At which pressure does the volume per atom of B4As2PN (Pmm2) come to 12.6 Å³, within 0.1 Å³? LDA calculations in CP2K were used to find out. Only the settings 0, 1.5, 3, 4.5 and 6 GPa were available for runs.

The starting point was 0 GPa. The result was 14.6 Å³.

It was known that pressure lowers the volume per atom. As the current value was too high, the search moved to 1.5 GPa, which gave 13.9 Å³.

The last two runs, joined by a straight line, indicated about 4.3 GPa. At 4.5 GPa, the closest available, the result was 12.8 Å³.

The result moved toward the target without reaching it. The search continued to 6 GPa, which gave 12.6 Å³.

The tolerance was met, and the search ended here.